The longitudinal speed of sound of crystals of two elements: a targeted search

This protocol describes a search through 11 crystals of two elements for a longitudinal speed of sound of 5.0 km/s, within 0.1 km/s. The candidates are calculated one by one with UPET at the PET-MAD-S 1.6 level. Previous calculations provide the mean nearest-neighbour distance of all candidates, and we summarise them in the table that follows.

```
candidate,mean nearest-neighbour distance (Å)
AuPd (P4/mmm),2.8215
V3W5 (Im-3m),2.6903
TiO2 (I4_1/amd),1.9331
TaC (rock salt),2.2308
NbMo5 (P2/m),2.7205
TaNb (Cmmm),2.8610
LaSb (rock salt),3.2740
CuS (zinc blende),2.2368
CdTe (P6_422),2.8706
WMo (Cmmm),2.7393
Ag2Pt3 (C2/m),2.7573
```

For crystals of two elements, earlier results indicate that the longitudinal speed of sound is mostly lower when the mean nearest-neighbour distance is larger. The next candidate is chosen with this in mind.

Run 1: AuPd, which gives 3.5 km/s. Too low. The next candidate should have a smaller mean nearest-neighbour distance, so we take CuS, whose mean nearest-neighbour distance is 2.2368 Å. Result: 5.2 km/s. We are above the target and go to a larger mean nearest-neighbour distance: the calculation for NbMo5, with a mean nearest-neighbour distance of 2.7205 Å, yields 5.4 km/s. The result for NbMo5 moved away from the target, against the rule of thumb. So the mean nearest-neighbour distance is not all that counts. We continue the search. We are above the target and go to a larger mean nearest-neighbour distance: the calculation for Ag2Pt3, with a mean nearest-neighbour distance of 2.7573 Å, yields 3.5 km/s. We are below the target and go to a smaller mean nearest-neighbour distance: the calculation for WMo, with a mean nearest-neighbour distance of 2.7393 Å, yields 5.0 km/s. This value matches the target of 5.0 km/s, so the crystal is the one sought, and we stop here.